**Matching the maximum zone-centre phonon frequency without LO shift to a target across crystals that contain oxygen**

Task: among 11 crystals that contain oxygen, find one with a maximum zone-centre phonon frequency without LO shift of 844.5 cm⁻¹ ± 20.0 cm⁻¹. Each candidate is calculated separately with r2SCAN in the unnamed code. Earlier calculations give the following mean nearest-neighbour distances for the candidates.

\begin{tabular}{lrr}
\hline
candidate & structure & mean nearest-neighbour distance (Å) \\
\hline
LuPO4 & I4\_1/amd & 1.6600 \\
TeO3 & R-3c & 1.9170 \\
YAgO2 & P6\_3/mmc & 2.1129 \\
TiSiO4 & P-6m2 & 1.6600 \\
CaPbO3 & R-3 & 2.1829 \\
Sc2InCuO4 & P-6m2 & 2.0206 \\
SiSn6O8 & F-43m & 1.9378 \\
GeSnO4 & P2\_1/c & 1.9114 \\
CaMg2ZnCd2O6 & Cm & 2.0231 \\
TiGeN2O & Cc & 1.7982 \\
VTlO3 & Pbcm & 1.9117 \\
\hline
\end{tabular}

Guide for the choice: in earlier results for crystals that contain oxygen, the maximum zone-centre phonon frequency without LO shift was mostly lower where the mean nearest-neighbour distance was larger.

1. First run: YAgO2, giving 650.0 cm⁻¹.
2. Since that is too low, SiSn6O8, with a smaller mean nearest-neighbour distance of 1.9378 Å, is next. Result: 832.1 cm⁻¹.

It meets the target 844.5 cm⁻¹, and the search ends with this crystal.